How the biaxial strain in the (110) plane is chosen to give TiN (rock salt) a wanted mean nearest-neighbour distance

For TiN (rock salt), a mean nearest-neighbour distance of 2.125 Å is wanted, with a tolerance of 0.001 Å. The biaxial strain in the (110) plane is changed from run to run, and the mean nearest-neighbour distance is calculated each time with MEAM in LAMMPS 22 Jul 2025. Calculations can be run only at the following settings: 0, +1, +2 and +3 %.

The first run is made at 0 %, and a value of 2.121 Å is obtained.

A value that is too low has been obtained. As stretching a crystal usually moves its atoms apart, the next run is made at +1 %. This run yields 2.125 Å. The result is close enough to the target, 2.125 Å, and no further runs are needed. In total, two runs were made.